# Biaxial strain in the (10-10) plane and the density of AlAs (wurtzite): locating a target value

Exercise: at which biaxial strain in the (10-10) plane does the density of AlAs (wurtzite) reach 3.691 g/cm³, within 0.007 g/cm³? We answer this with calculations using PBEsol in Quantum ESPRESSO. A calculation is possible at -3, -2, -1 and 0 %, but at no other setting.

We start at -3 %. The result is 3.844 g/cm³. The value so far is too high. We know that stretching a crystal usually lowers its density. So the next setting is -1 %, on the side this points to. It gives 3.744 g/cm³. Draw a straight line through the last two results. It meets the target near +0.1 %. We run at 0 %, the closest setting. The result is 3.695 g/cm³. That is within the tolerance, and no further run is needed.